**Biaxial strain in the (0001) plane as a handle on the volume per atom of TiCo6Si3Ge3 (P3m1)**

Let's find, for TiCo6Si3Ge3 (P3m1), the biaxial strain in the (0001) plane at which the volume per atom is 11.40 Å³, allowing 0.03 Å³ either way. The calculations are done with PBEsol in the unnamed code. The runs available to us cover -3, -2, -1 and 0 %, and nothing in between.

The first run, at -2 %, gives 11.59 Å³.

Here is the reasoning. The value is too high, and stretching a crystal usually gives it more volume. Following that, we pick -3 % and get 11.42 Å³.

So we are within the tolerance of the target and can stop here.